### Finding the biaxial strain in the (0001) plane that gives MnS (R-3m) the wanted density

At which biaxial strain in the (0001) plane does the density of MnS (R-3m) reach 4.46 g/cm³, within 0.01 g/cm³? We answered this with calculations using PBEsol in GPAW 26.7.0. Calculations are available only at 0, +1.2, +2.4 and +3.6 %, so the answer is limited to these settings.

We started at +3.6 %, which gives 4.35 g/cm³. It is known that stretching a crystal usually lowers its density. As the value so far is too low, the search turned to +2.4 %, where the result was 4.40 g/cm³. A linear estimate from the last two runs points to about +1.0 %. We used +1.2 %, as near to this as possible, and found 4.46 g/cm³. That is close enough to the target, 4.46 g/cm³, and the search stops here after three runs.